The question here is which strain along [0001] under uniaxial stress sets the uniaxial stress of Si2GeSn (R3m) to 0.947 GPa, within 0.100 GPa, and we answer it with PBE calculations in VASP. The available settings are -1, -0.5, +0.5 and +1 %, and no others.

The first run, at -0.5 %, gives -0.634 GPa. The current result is too low. It is known that more stretching needs more tensile stress. The search accordingly steps to +0.5 %, where the value becomes 0.623 GPa.

We move further in the same direction, to +1 %, since the last step falls short. This yields 1.221 GPa. No available setting meets the target. The neighbours +0.5 % and +1 % bracket 0.947 GPa, yet both miss it by more than the tolerance. +1 % comes closest, at 1.221 GPa, and linear interpolation places the target near +0.77 %.

All runs discussed above appear below, listed in the order in which they ran.

| strain (%) | uniaxial stress (GPa) |
|---|---|
| -0.5 | -0.634 |
| 0.5 | 0.623 |
| 1 | 1.221 |